Using r2SCAN in VASP, I calculate the effective electron mass of 11 crystals that contain chlorine one at a time until one gives 0.25 mₑ within 0.03 mₑ. The minimum direct gap of each candidate is known from earlier calculations and is listed below.

```
candidate,structure,minimum direct gap (eV)
CaMgNCl,I-4m2,1.954
KTlCl2,P-3m1,4.183
RbClO3,R3m,5.734
Ca6P3Br2Cl,P31m,2.515
Ag3SCl,R3,1.249
BaMgCl2F2,Cm,5.711
Ca2Cl2O,Cmmm,4.380
NaLiSn4Cl10,I422,3.245
Ba2NCl,R-3m,1.262
Ba2AsCl,R-3m,1.394
CsSnIBrCl,P4/mmm,0.403
```

Earlier results for crystals that contain chlorine show that those with a larger minimum direct gap mostly have a larger effective electron mass. I used this to choose among the candidates.

The first candidate is Ca2Cl2O, with an effective electron mass of 0.89 mₑ. That is too high, so I take a crystal with a smaller minimum direct gap next: CsSnIBrCl, with 0.403 eV. It gives 0.10 mₑ. A straight line through the last two results puts the target at a minimum direct gap of about 1.158 eV. Of the remaining candidates, Ag3SCl comes nearest (1.249 eV), and it gives 0.25 mₑ. So this crystal is the one I was looking for, found after three runs.